Looking through crystals that contain tantalum for the right effective hole mass

Which of the 14 crystals that contain tantalum has an effective hole mass of 0.335 mₑ, give or take 0.080 mₑ? I checked one candidate at a time with SCAN calculations in VASP 6.6.1. For each candidate, the minimum direct gap is known from previous calculations:

| candidate | structure | minimum direct gap (eV) |
|---|---|---|
| ScTaSn2O6 | Fm-3m | 2.20 |
| LaLuTa2O8 | P2 | 4.69 |
| TaPb2BiO6 | C2/m | 2.45 |
| LuYTa2O8 | P2 | 4.91 |
| Ca2TaBiO6 | C2/m | 2.79 |
| Sr2TaBiO6 | C2/m | 2.77 |
| Ta2PbBi2O9 | I4/mmm | 3.03 |
| LuTa2AlO8 | P2 | 4.42 |
| NaLiTaNbO6 | R3 | 3.74 |
| TaAu3Te2S2 | Cmm2 | 1.26 |
| SrTaNO2 | P4mm | 1.87 |
| Ta2MoO8 | Cmm2 | 1.91 |
| LaTaSn2O6 | Fm-3m | 1.51 |
| LiTaNbHO6 | R3 | 3.65 |

For crystals that contain tantalum, previous results suggest that the minimum direct gap and the effective hole mass mostly rise together. Candidates with a larger minimum direct gap should therefore have a larger effective hole mass, and I chose on that basis. Starting with LiTaNbHO6, I got an effective hole mass of 1.676 mₑ. Too high, so I picked SrTaNO2, whose minimum direct gap of 1.87 eV is smaller. Its result was 0.528 mₑ. A linear estimate from the last two results gives a minimum direct gap of about 1.57 eV. The nearest candidate still left was LaTaSn2O6 (1.51 eV), which gave 0.472 mₑ. That is too high, so the next candidate needed a smaller minimum direct gap: TaAu3Te2S2, with 1.26 eV. It gave 0.309 mₑ. That matches the target of 0.335 mₑ, so the search among the crystals ended here after four runs.